A density of 4.9 g/cm³, within 0.1 g/cm³, was sought among 15 crystals that contain calcium by calculating one candidate at a time with TPSS in VASP 6.6.1. The following table gives the known mean atomic mass of every candidate.

```
candidate	structure	mean atomic mass (u)
BaCaTi2O6	Amm2	37
SrCaZrTiO6	F-43m	36
BaCaZr2O6	Amm2	46
Ca2NCl	R-3m	32
SrCa3O4	Pm-3m	34
CaGaSiH	P3m1	35
Ca2Sn	antifluorite	66
BaCaHf2O6	Amm2	63
CaO	rock salt	28
CaZn2Sb2	P-3m1	83
CaGaGeH	P3m1	46
KCaNbWO6	F-43m	45
Ca3SnO	Pm-3m	51
CaAl2	cubic Laves	31
CaZrTiPbO6	F-43m	48
```

The selection was guided by earlier results for crystals that contain calcium, in which a higher mean atomic mass is mostly accompanied by a higher density.

For BaCaZr2O6, the first candidate, the calculation gave 5.2 g/cm³. As the value exceeded the target, KCaNbWO6, whose mean atomic mass is lower at 45 u, was calculated next and gave 5.9 g/cm³. The result for KCaNbWO6 moved away from the target, contrary to the rule of thumb, so the mean atomic mass does not alone determine the outcome. The search was continued. As the value exceeded the target, SrCa3O4, whose mean atomic mass is lower at 34 u, was calculated next and gave 3.8 g/cm³. A straight line through the last two results places the target at a mean atomic mass of about 40 u. Of the remaining candidates, BaCaTi2O6 comes nearest (37 u), and it gave 5.0 g/cm³. The result matches the target of 4.9 g/cm³, and the search among the crystals was ended.